Adjusting biaxial strain in the (0001) plane to reach a target volume per atom in AlBiO3 (R3m)

Target for this search: a volume per atom of 11.29 Å³ for AlBiO3 (R3m), within 0.05 Å³, set by choosing the biaxial strain in the (0001) plane. The runs are done with r2SCAN in GPAW. The available settings are -1.5, 0, +1.5 and +3 %, and runs at settings in between are not possible.

The search begins at +1.5 %, which gives 11.63 Å³. The value so far is too high. Because stretching a crystal usually gives it more volume, the next run uses 0 %, which gives 11.32 Å³. The search is complete after two runs, since the value meets the tolerance.